Calculations with PW91 in FLEUR MaX-R8.1 are used to find the share of Sn replaced by Si for which YMn6Ge2Sn4 (P6/mmm) attains a maximum atomic spin moment of 2.194 μB, to within 0.010 μB. The crystal structures had previously been relaxed with PBE. The settings considered here are restricted to 0, 25, 50, 75 and 100 %.

Starting at 100 %, the calculation gives 1.957 μB. The first calculation used the setting at one end of the range and gave a value below the target. The search was accordingly restricted to the remaining side, where 50 % yielded 2.091 μB. From a straight line through the two most recent results, the target is expected at about 12 %. The run is made at 0 %, the nearest available setting, and gives 2.191 μB. With this value, the target of 2.194 μB is met within the tolerance, so the search was ended after three runs.